Tuning the electron affinity of MgGeO3 (C2/m) by thickness of a film with (001) faces

At which thickness of a film with (001) faces does the electron affinity of MgGeO3 (C2/m) come to 5.17 eV, within 0.01 eV? Calculations with PBE in CP2K answer this. Runs are available only at the following settings: 5.7, 11.5, 17.2 and 22.9 Å.

A first run at 17.2 Å yields 5.06 eV.

Since the result lies below the target and one run says nothing about the trend, a second run is made at 22.9 Å. It yields 5.04 eV.

The step went in the wrong direction, so the search turns around to 11.5 Å, which gives 5.13 eV.

That moved in the right direction, though not far enough. The next run, at 5.7 Å, gives 5.16 eV.

This is close enough to 5.17 eV, so no further runs are needed.